### A search of crystals that contain oxygen for a target lattice thermal conductivity at 300 K

Our question is which of 12 crystals that contain oxygen has a lattice thermal conductivity at 300 K equal to 73 W/(m K), within a tolerance of 3 W/(m K). We answer it by calculating one candidate at a time, with PET-MAD-S 1.6 in UPET.

Before we begin, it is helpful to see the transverse speed of sound of each candidate. The values in the table come from earlier calculations.

| candidate | structure | transverse speed of sound (km/s) |
|---|---|---|
| ZrHfGe2O8 | I-4 | 3.709 |
| MgO | zinc blende | 4.238 |
| InCuO2 | R-3m | 2.388 |
| SiO2 | rutile | 7.205 |
| Zr2N2O | I4/mmm | 3.029 |
| MgSiO3 | R-3c | 4.424 |
| Si2As2O | Cmc2_1 | 3.054 |
| Cu2O | Pn-3m | 1.226 |
| GeO2 | P3_121 | 2.488 |
| Ba3HfSn2O9 | P-3m1 | 3.711 |
| SnO2 | rutile | 3.777 |
| MgIn2O4 | spinel | 3.251 |

Among crystals that contain oxygen, a higher transverse speed of sound has mostly gone together with a higher lattice thermal conductivity at 300 K in earlier results. This helps us decide which candidate to try next. To begin with, we calculate SnO2 and find a lattice thermal conductivity at 300 K of 43 W/(m K). Since the value is too low, the next candidate should have a higher transverse speed of sound. We take MgSiO3 (4.424 km/s) and find 9 W/(m K). Contrary to the rule of thumb, MgSiO3 moves the result away from the target. We should keep in mind that other factors besides the transverse speed of sound play a part. Since the value is too low, the next candidate should have a higher transverse speed of sound. We take SiO2 (7.205 km/s) and find 75 W/(m K). This is the crystal we were looking for, and the search ends here after three runs.